Screening films with (0001) faces by ionisation energy

The task: find, among 14 films with (0001) faces, a crystal whose ionisation energy equals 5.97 eV to within 0.10 eV. LDA calculations in GPAW handle one candidate at a time. We take the crystal structures from an earlier relaxation with PBE. We start from the band gap of the candidates, which earlier calculations provide and the following table shows.

| candidate | crystal structure | film | band gap (eV) |
|---|---|---|---|
| GaP(0001) | R-3m | 6.4 Å | 1.5 |
| GeO2(0001) | P3_221 | 9.6 Å | 3.3 |
| Ga2O3(0001) | R-3c | 9.1 Å | 2.6 |
| SiO2(0001) | P3_221 | 5.5 Å | 3.4 |
| MgGeO3(0001) | R-3 | 9.3 Å | 3.5 |
| Cu6Ag2SeO3(0001) | – | 12 Å, Se at the surface | 0.9 |
| Sn(0001) | P6_3/mmc | 3.9 Å, H-capped | 0.4 |
| Ge(0001) | P6_3/mmc | 6.7 Å, H-capped | 0.5 |
| SnO2(0001) | P3_221 | 10.6 Å | 1.6 |
| AlGaO3(0001) | R-3 | 8.9 Å | 3.4 |
| Cu3AgO2(0001) | – | 12 Å, O at the surface | 0.8 |
| Al2O3(0001) | R-3c | 6.6 Å | 4.9 |
| B6P(0001) | R-3m | 7.9 Å | 1.2 |
| Si3N4(0001) | P6_3/m | 7.3 Å | 1.9 |

Earlier results on films with (0001) faces guide the search. In that group, crystals whose band gap is larger mostly have a higher ionisation energy.

The first candidate is AlGaO3(0001), and its ionisation energy comes out as 6.89 eV. The value lies above the target, so the next candidate has a smaller band gap: Ga2O3(0001) at 2.6 eV, giving 7.21 eV. The rule of thumb fails for Ga2O3(0001): its result moves away from the target. The band gap is not all that counts, and the search continues. We need a smaller band gap and take B6P(0001), with 1.2 eV. It returns 5.70 eV. A linear estimate from the last two results suggests a band gap of roughly 1.5 eV. The closest remaining candidate is GaP(0001) (1.5 eV), which yields 5.16 eV. Contrary to the rule, GaP(0001) lands further from the target, so other factors besides the band gap matter. We continue. We need a larger band gap and take Si3N4(0001), with 1.9 eV. It returns 6.04 eV. This meets the target 5.97 eV, so this crystal is the one we look for. The search ends after five runs.